Identification of a crystal with a specified mean nearest-neighbour distance among crystals that contain fluorine

The task was to find which of 14 crystals that contain fluorine has a mean nearest-neighbour distance of 2.543 Å, within 0.020 Å. The mean nearest-neighbour distance was calculated for one candidate at a time with PBE in Quantum ESPRESSO. The mean atomic mass of each candidate was already known and is listed below.

```
candidate,mean atomic mass (u)
CsSbF6 (R-3),46.08
Cs2YAgF6 (Fm-3m),57.66
Cs2CdHgF6 (Fm-3m),69.28
Li2MnF6 (P4_2/mnm),20.31
CdHF (half-Heusler),44.14
Ba2Hf2N3F3 (P-4m2),73.07
Cs2TlNiF6 (Fm-3m),64.29
Na3HfF8 (Cmcm),33.29
Pb2ClOF (Cmme),96.97
LiCuF2 (P4/mmm),27.12
Cs2NaFeF6 (Fm-3m),45.86
Cs2LiInF6 (Fm-3m),50.16
KCuF2 (P4/mmm),35.16
KAgSiF6 (F-43m),32.12
```

The choice was guided by earlier results for crystals that contain fluorine, among which a higher mean atomic mass mostly went with a larger mean nearest-neighbour distance.

1. A first calculation for LiCuF2 returned 2.065 Å.
2. The value was below the target. Ba2Hf2N3F3 followed, with a higher mean atomic mass of 73.07 u, and yielded 2.302 Å.
3. With the result too low, the search moved to a higher mean atomic mass: Pb2ClOF (96.97 u), which gave 2.546 Å.

The requirement was met, and no further crystals were examined.